This section follows a search for the strain along [010] under uniaxial stress that brings the volume per atom of NaHO (Cmcm) to 10.890 Å³, with a tolerance of 0.020 Å³, based on PBE runs in SIESTA. Runs are available at -4.5, -3, -1.5 and 0 % and at no other settings, which means the setting in question can only be one of these.

The first run, at 0 %, gives 11.176 Å³. It is known that stretching a crystal usually gives it more volume. With the current value too high, this pointed the search toward −3 %, and the run there gave 10.895 Å³. Since the value is within the tolerance, the search ends at this run, having used two runs in total.